Sought is a crystal among 10 crystals that contain molybdenum whose transverse speed of sound lies within 0.09 km/s of 2.33 km/s. Calculations use MACE-MPA-0 in MACE 0.3.16, one candidate after another.

Known in advance is the mean atomic mass of every candidate:

| candidate | structure | mean atomic mass (u) |
|---|---|---|
| Ta3MoSi2 | Fmm2 | 115.8 |
| AlMo | Cmmm | 61.5 |
| TaW2Mo | P2/m | 161.1 |
| TiMo3N4 | P-6m2 | 49.0 |
| Cr2MoSi | Ama2 | 57.0 |
| W2MoN3 | Amm2 | 84.3 |
| WMoSi4 | I4_1/amd | 65.4 |
| Cd2MoC2 | Imm2 | 69.0 |
| TaPt2Mo | Pmm2 | 166.8 |
| TaW5Mo2 | Pm | 161.5 |

Among crystals that contain molybdenum, a higher mean atomic mass has mostly gone with a lower transverse speed of sound in earlier results, so the search uses this as a guide.

Starting with W2MoN3, the result is 3.87 km/s.

Above the target: a higher mean atomic mass is needed, and TaW2Mo, at 161.1 u, gives 2.73 km/s.

That is too high, so a crystal with a higher mean atomic mass comes next: TaPt2Mo, with a mean atomic mass of 166.8 u. It gives 2.35 km/s.

Since this result meets the target within the tolerance, this crystal is the answer.